# Volume per atom of SrCu2O2 (I4_1/amd) as a function of biaxial strain in the (001) plane

We want the biaxial strain in the (001) plane at which SrCu2O2 (I4_1/amd) has a volume per atom of 14.378 Å³, with a tolerance of 0.030 Å³. Each run is a PBEsol calculation in VASP. Only the following settings can be used in a run: -1, 0, +1 and +2 %.

We start at +1 %. The result is 14.547 Å³. The next run uses −1 % and gives 14.171 Å³. This choice follows from two facts: the value so far is too high, and stretching a crystal usually gives it more volume.

A linear estimate from the last two runs puts the target near +0.1 %. We use the closest available setting, 0 %. It gives 14.358 Å³. This lies within the tolerance around the target, and the search is complete after three runs.

Here are all the runs from the steps above, in the order in which they were made.

```
strain (%)  volume per atom (Å³)
1                         14.547
−1                        14.171
0                         14.358
```